Screening crystals of the CsCl type for a chosen Young's modulus

A Young's modulus of 108.9 GPa, within 8.0 GPa, is sought among 13 crystals of the CsCl type, calculating the candidates one by one with LDA in SIESTA 5.4.2.

The following table gives, for each candidate, the mean nearest-neighbour distance obtained in earlier calculations.

| candidate | mean nearest-neighbour distance (Å) |
|---|---|
| ScRu | 2.721 |
| AlNi | 2.455 |
| NbW | 2.762 |
| AlIr | 2.574 |
| ScRh | 2.735 |
| MgAu | 2.800 |
| LiMg | 2.911 |
| MnZn | 2.500 |
| ZrRu | 2.784 |
| MnSi | 2.383 |
| TaFe | 2.595 |
| AlCo | 2.420 |
| YRh | 2.907 |

The choice is guided by earlier results for crystals of the CsCl type, in which the Young's modulus is mostly lower where the mean nearest-neighbour distance is larger.

1. The first candidate is MnZn, with a Young's modulus of 160.4 GPa.
2. Since the result is too high, AlIr is taken next, with its larger mean nearest-neighbour distance of 2.574 Å. It gives 276.3 GPa.
3. Contrary to the rule of thumb, AlIr lies further from the target, which shows that the mean nearest-neighbour distance does not decide alone. The search continues. Since the result lies above the target, the next candidate should have a larger mean nearest-neighbour distance. The choice is LiMg (2.911 Å), giving 48.7 GPa.
4. A straight line through the last two results puts the target at a mean nearest-neighbour distance of about 2.822 Å. Of the crystals left, MgAu comes nearest, at 2.800 Å, and gives 112.7 GPa.

This crystal matches the target, and the search ends here.